Among 14 crystals of the Cu3Au type, a crystal is sought whose bulk modulus is 62.91 GPa ± 9.00 GPa. Candidates are calculated one by one with PET-OMAD-S in UPET. Values of volume per atom for the candidates, from earlier calculations:

```
candidate  volume per atom (Å³)
LaBi3                    30.546
ZrPt3                    15.936
Pd3Ir                    14.312
Mg3Bi                    23.775
LiGa3                    15.863
VRh3                     13.214
Li3Ag                    16.355
Cu3Rh                    11.952
TiAl3                    15.395
Li3Au                    15.336
TaRh3                    14.193
LiAl3                    15.992
NbRh3                    14.197
Al3Ir                    14.291
```

The choice is guided by earlier results for crystals of the Cu3Au type, in which a larger volume per atom was mostly accompanied by a lower bulk modulus.

Run 1: Li3Ag, 24.91 GPa.

Too low. Next: Pd3Ir, with a smaller volume per atom (14.312 Å³). Result: 226.12 GPa.

From a straight line through the two latest results, the volume per atom sought is about 15.969 Å³, so LiAl3, whose volume per atom of 15.992 Å³ is nearest among those remaining, is calculated next. It gives 59.64 GPa.

This is the crystal sought. The search is complete after three runs.